This search looks for the strain along a shortest lattice vector under uniaxial stress at which the minimum direct gap of GaIn3Te4 (single layer) comes to 1.56 eV, within 0.01 eV. Each run uses rSCAN in GPAW 26.7.0. Before these calculations, the structures had been relaxed with r2SCAN. Only the values -1.5, -0.75, 0, +0.75 and +1.5 % can be sampled in the calculations.

A first run at -0.75 % yields 1.74 eV. The result is above the target. A single run cannot show the direction, so the next run is at +0.75 %. It gives 1.62 eV. The last two runs, joined by a straight line, point to about +1.50 %. At +1.5 %, the nearest available setting, the result is 1.56 eV. The result is within the tolerance, so the search stops. In total we made three runs.